**The Young's modulus of crystals of space group Imm2: looking for a match**

Here we ask which of 10 crystals of space group Imm2 comes within 10.00 GPa of a Young's modulus of 88.48 GPa. Calculations with PET-OMAD-S in UPET are run for one candidate after another.

The table below gives the volume per atom for each candidate, taken from earlier calculations.

```
candidate     volume per atom (Å³)
In2B3As5                    18.422
In2B3P5                     15.995
AlGaInSb3                   30.651
In2B3N5                      8.894
Ga2In3Sb3As2                29.573
VWN2                         9.266
Ti2VMoN2                    11.639
AlIn4Sb5                    33.393
Al2Ga3SbAs4                 23.922
SrZrAl2Ge2                  20.685
```

Earlier results for crystals of space group Imm2 show that those with a larger volume per atom mostly have a lower Young's modulus. We use this to guide the choice among the candidates.

Our first calculation is for Ga2In3Sb3As2, with a result of 59.88 GPa. That is too low, so next we take a crystal with a smaller volume per atom: SrZrAl2Ge2, whose volume per atom is 20.685 Å³. It gives 79.29 GPa. That makes this crystal the one we wanted, and the search is done.